### Finding the biaxial strain in the (100) plane that gives ZrTiPb2O6 (Pmm2) a chosen in-plane stress

Let me now determine at which biaxial strain in the (100) plane the in-plane stress of ZrTiPb2O6 (Pmm2) equals 1.2 GPa to within 0.2 GPa. I calculate it with LDA, running CP2K. Keep in mind that the only settings I am able to compute are -1, -0.5, +0.5 and +1 %.

Starting at -0.5 %, I find -1.2 GPa. The current result is too low. I use the fact that more stretching needs more tensile stress, so +0.5 % is the natural next step. It gives 1.1 GPa. This is close enough to the target of 1.2 GPa, and the search ends after two runs.